At which biaxial strain in the (0001) plane does the in-plane stress of WMo3Te7Se (P3m1) reach -1.940 GPa, within 0.300 GPa? This is answered by calculations with r2SCAN+rVV10 in the unnamed code. Calculations are available only at the following settings: -1.5, -0.75, +0.75 and +1.5 %.

At +1.5 %, the starting point, the calculation gives 2.349 GPa. The present result is too high, and more stretching needs more tensile stress. This points to -0.75 % as the next setting. There the value comes out at -1.263 GPa. From the last two results a linear estimate of -1.17 % follows. The nearest available setting to this is -1.5 %, which gives -2.597 GPa. The target of -1.940 GPa lies between the results for -1.5 % and -0.75 %, which are neighbouring settings, but neither result is within the tolerance. The closest is -1.5 %, with -2.597 GPa. A straight line between the two results reaches the target at about -1.13 %.